The workflow varies the biaxial strain in the (001) plane for Cu3Ag3Sn2 (Pm). It stops when the calculated mean nearest-neighbour distance is within 0.0008 Å of 2.6826 Å. All runs use PBEsol in the unnamed code. The available settings are limited to -0.75, 0, +0.75 and +1.5 %.

The starting setting is +1.5 %. The calculated value there is 2.6910 Å. The value so far is too high. Since stretching a crystal usually moves its atoms apart, the next setting is taken from the side this points to. That setting is +0.75 %. It gives 2.6872 Å. Fitting a straight line to the last two runs gives an estimate of −0.16 %. The run is made at 0 %, the nearest available setting. The result is 2.6829 Å. This value lies within the tolerance. The search is complete after three runs.